## Search among crystals that contain tellurium for a given minimum direct gap

The 13 candidates are crystals that contain tellurium, and the aim is a minimum direct gap of 1.2 eV within 0.1 eV. Calculations use HSE06@PBE in GPAW 26.7.0, one candidate per run. The crystal structures had been relaxed with a different method, PBEsol, before these calculations. For guidance, the already known mean atomic mass of every candidate is tabulated below.

```
candidate    structure  mean atomic mass (u)
ZnBeTeSe           R3m                    70
Zn3Te2Se         I-4m2                    88
ZnBeTeS             Cm                    59
Ge2Bi2Te5           Cm                   133
K2TeO3             P-3                    42
MgZnHgTe3         P3m1                   112
Be4TeO7          F-43m                    23
Na2Sb2TeSe3         Pm                    82
Mg3TeC           Pm-3m                    43
KTeCN             Pbcm                    48
MgZn5Te6            R3                    93
MgZnHg3Te5          Cm                   133
SnTeO4            Pnma                    52
```

Among crystals that contain tellurium, a higher mean atomic mass has mostly gone with a smaller minimum direct gap in earlier results. The choice is guided by this.

1. For Mg3TeC, taken first, the minimum direct gap is 1.5 eV.
2. Above target, so the next candidate has a higher mean atomic mass: SnTeO4 at 52 u, giving 2.8 eV.
3. Contrary to the rule of thumb, the value for SnTeO4 lies further from the target. Evidently more than the mean atomic mass matters. The search proceeds. Since the last value exceeds the target, a candidate with a higher mean atomic mass is chosen. MgZn5Te6 (93 u) gives 2.2 eV.
4. To bring the result down, MgZnHgTe3 is calculated next, with a higher mean atomic mass of 112 u. It gives 1.2 eV.

MgZnHgTe3 meets the target of 1.2 eV with 1.2 eV, after four runs.